Calculations with MACE-MPA-0 in MACE were run for Mn3CdTe4 (P-3m1) to find the pressure giving a lattice parameter a of 4.174 Å, within 0.009 Å. Calculations were possible only at 0, 1.5, 3, 4.5 and 6 GPa, so the search was restricted to these settings.

The first run, at 0 GPa, gave 4.212 Å.
The result was too high, and it is known that pressure usually shortens the lattice parameters. The search therefore moved to 1.5 GPa, which gave 4.179 Å.
With this result inside the tolerance, the search was complete after two runs.